Among 14 crystals that contain strontium, a crystal with a formation energy of −0.720 eV/atom, within 0.100 eV/atom, is sought. Calculations with PBE in VASP are carried out for one candidate after another.

For each candidate, the volume per atom had already been calculated. These values are collected in the table below.

| candidate | volume per atom (Å³) |
|---|---|
| SrTiO3 (cubic perovskite) | 12.24 |
| Sr3Ca5In2Bi2 (Fmm2) | 36.88 |
| SrCaTi2O6 (I-42m) | 11.85 |
| Sr2CuWS6 (Fm-3m) | 21.74 |
| SrSnO3 (Pnma) | 13.79 |
| NaSr4Fe10As10 (I4/m) | 18.19 |
| BaSrTi2O6 (I4mm) | 12.91 |
| SrIr2 (cubic Laves) | 19.41 |
| Sr2FeP3 (P2_1/c) | 22.45 |
| Sr2Fe2As3 (C2/m) | 23.06 |
| NaSrLaWO6 (F-43m) | 15.73 |
| BaSrZr2O6 (Imm2) | 14.71 |
| Sr2Zr2Sb3Cl3 (Amm2) | 31.55 |
| SrNiAuSn2 (P4/nmm) | 23.04 |

The choice was guided by earlier results for crystals that contain strontium, in which the formation energy is mostly higher where the volume per atom is larger.

Sr2CuWS6 is calculated first. A formation energy of −0.821 eV/atom is obtained.

With the result too low, Sr2FeP3 is taken next, as its volume per atom of 22.45 Å³ is larger. It gives −0.736 eV/atom.

The target −0.720 eV/atom is thereby met, so this crystal was taken as the one looked for.